### Volume per atom of Na3Sb (P6_3/mmc) as a function of isotropic strain

At what isotropic strain is the volume per atom of Na3Sb (P6_3/mmc) equal to 27.0 Å³, within 0.1 Å³? PBEsol calculations in the unnamed plane-wave code give the answer. The search is limited to -3, -2.25, -1.5, -0.75 and 0 %, as runs at other settings are not possible.

At 0 % the result is 28.9 Å³. -1.5 % comes next, because a stretched lattice has more volume per atom and the value so far is too high. It gives 27.6 Å³. By a straight line through the last two points, the target lies at about -2.19 %. -2.25 % is the nearest setting and gives 27.0 Å³. Close enough to the target. Search finished after three runs.